# Adjusting biaxial strain in the (0001) plane to reach a chosen mean nearest-neighbour distance in Sc4InN5 (R-3m)

The task was to determine at which biaxial strain in the (0001) plane Sc4InN5 (R-3m) has a mean nearest-neighbour distance of 2.2556 Å to within 0.0020 Å. I answered it with MACE-MPA-0 runs in MACE 0.3.16. I can only run calculations at the following settings: -2, -1, 0, +1 and +2 %.

Starting point: 0 %, result 2.2674 Å.

At this point the result is too high. I know that stretching a crystal usually moves its atoms apart, so the next setting to try is -1 %. It gave 2.2553 Å. The result lies within the tolerance of the target, so no further runs are needed.